# Search among crystals of three elements for a wanted minimum direct gap

The question was which of 10 crystals of three elements would give a minimum direct gap of 1.85 eV, with a tolerance of 0.05 eV. Candidates were calculated one after the other with LDA in FLEUR MaX-R8.1. All structures used here had first been relaxed with rVV10. Before the search, the mean atomic mass of every candidate was already known. The values are listed here.

```
candidate  structure  mean atomic mass (u)
Y2Ge2Te5       P-3m1                106.79
GeSnO4         P-3m1                 42.56
Sc2Ge2Te5      P-3m1                 97.02
CdGe2Br6       P-3m1                 81.90
SnPbO3          P4mm                 74.78
Ge2Sb2Te5      P-3m1                114.09
PbTiO3          P4mm                 60.61
MoTeSe        P6_3mc                100.84
SnPbO2          P4mm                 89.48
BaSnO2          P4mm                 72.01
```

We used a trend seen in earlier results for crystals of three elements: a higher mean atomic mass mostly went with a smaller minimum direct gap. The search began with PbTiO3. Its minimum direct gap was calculated as 2.59 eV. The result was above the target, and we moved to a higher mean atomic mass with SnPbO2 (89.48 u), which gave 1.86 eV. With this result close enough to 1.85 eV, the search among the crystals was complete.